## The net spin moment per atom of crystals that contain palladium: a search for a given value

Calculations with PBE in VASP are performed on one candidate at a time to find which of 9 crystals that contain palladium has a net spin moment per atom of 1.6 μB, within 0.1 μB. As a starting point, the density of states near the Fermi level of each candidate, as determined in earlier calculations, is shown below.

| candidate | DOS within 0.2 eV of the Fermi level (states/eV per atom) |
|---|---|
| PdRuSi (P-62m) | 0.88 |
| Co2PdRuGe2 (P-6m2) | 1.14 |
| Ni2Pd2Rh3 (R3m) | 1.68 |
| Co9Pd (Amm2) | 0.88 |
| Ni4Pd (Immm) | 1.69 |
| Mn2CoPd (P4/mmm) | 0.46 |
| Co2PdPt (Pmmm) | 1.21 |
| Mn3NiPdPt (Pmm2) | 0.48 |
| FePd (C2/m) | 0.70 |

For crystals that contain palladium, it is known from earlier results that the net spin moment per atom is mostly smaller where the density of states near the Fermi level is higher. This relation served as a guide in the search.

The first crystal examined is PdRuSi, and its net spin moment per atom is 0.1 μB.

The result lies below the target. Accordingly, Mn2CoPd, whose density of states near the Fermi level of 0.46 states/eV per atom is lower, is calculated next and gives 2.3 μB.

The result lies above the target. Accordingly, FePd, whose density of states near the Fermi level of 0.70 states/eV per atom is higher, is calculated next and gives 1.6 μB.

This crystal meets the target within the tolerance and is thus the one being looked for.